The density of states near the Fermi level of crystals that contain iridium: a targeted search

Aim of this experiment: find, among 10 crystals that contain iridium, one with a density of states near the Fermi level of 0.296 states/eV per atom (tolerance 0.030 states/eV per atom). Method: PBEsol in Elk 10.4.9, one candidate after the other. Before these calculations, all structures were relaxed with PBE.

Before the search, the mean atomic mass of each candidate is available. The values are these:

```
candidate    structure  mean atomic mass (u)
Mn3Ir         P6_3/mmc                 89.26
LiIn2Ir        Heusler                107.20
IrO2            rutile                 74.74
Ni3IrSi4            R3                 60.08
Al3Ir         P6_3/mmc                 68.29
NiIrRu2           P3m1                113.26
IrTe2        CdI2 type                149.14
Mg3Ir         P6_3/mmc                 66.28
AgIrW2            Pmm2                166.94
Ni2Pt2IrSi4       P3m1                 90.23
```

To guide the choice, we rely on a trend seen in earlier results for crystals that contain iridium: where the mean atomic mass is higher, the density of states near the Fermi level is mostly higher as well.

We begin with IrO2. Result: 0.496 states/eV per atom. The result is above the target. We therefore choose a candidate with a lower mean atomic mass, namely Ni3IrSi4 (60.08 u), and obtain 0.286 states/eV per atom. This value matches the target of 0.296 states/eV per atom, so the crystal is the one sought, and we stop here.